To determine the strain along [1-100] under uniaxial stress at which GaS (P6_3/mmc) attains a transverse strain of -0.317 %, within 0.030 %, a series of PBE+D3(BJ) calculations was carried out in VASP. Only the settings -1.5, -0.75, +0.75 and +1.5 % can be examined, as the runs are restricted to these values.

The first calculation, at +0.75 %, gives -0.188 %.
Because a crystal that is stretched in one direction usually shrinks across it, a result that is too high points to the side of the range where +1.5 % lies, and the run at that setting gave -0.308 %.
This is close enough to the target of -0.317 %, and the search ended after two runs.